Calculations with MACE-MPA-0 in MACE 0.3.16 are used to find the strain along [010] under uniaxial stress for which Na2Ge2Se5 (Cmcm) attains a volume per atom of 28.614 Å³, to within 0.010 Å³. The settings considered here are restricted to -2.4, -1.6, -0.8 and 0 %.

A first calculation at 0 % gives 28.901 Å³.

It is known that stretching a crystal usually gives it more volume. With the current value too high, the calculation was therefore repeated at −1.6 %, which yielded 28.714 Å³.

A linear estimate from the last two runs places the target near −2.46 %. The closest setting available is −2.4 %, and it yields 28.617 Å³.

With this value, the target of 28.614 Å³ is met within the tolerance, so the search was ended after three runs.